Here we want to know what share of Al replaced by Ga brings the Poisson's ratio of Al2O3 (R-3c) to 0.3111, within a tolerance of 0.0040. Each step is a calculation with PBEsol using VASP. Keep in mind that runs can only be done at the following settings: 0, 25, 50, 75 and 100 %.

At 0 %, the first run comes out at 0.2385. Because we started at an extreme setting and the result was too low, there is only one direction left to go. Next comes 25 %, which gives 0.2593. Since the last step helped but did not go far enough, we continue to 50 %, which yields 0.2729. Right direction, not far enough. So the next setting is 100 %, and the result is 0.3105. That is within the tolerance of the target, so the search is finished.